We look for the number of layers that brings the band gap of WMoTe4 (Cm) to 0.87 eV, within 0.01 eV, using vdW-DF2 calculations in SIESTA. All calculations use structures relaxed earlier with r2SCAN+D3(BJ). Runs are possible only at the following settings: 1, 2, 3 and 4 layers.

First run: 4 layers, giving 0.80 eV. With the first run at the edge of the range already too low, the remaining candidates all lie on one side. The next is 2 layers, with 0.96 eV. The target lies between the results at 2 layers and 4 layers, so the next run is at 3 layers. It gives 0.87 eV. This matches the target of 0.87 eV within the tolerance, so the search ends after three runs.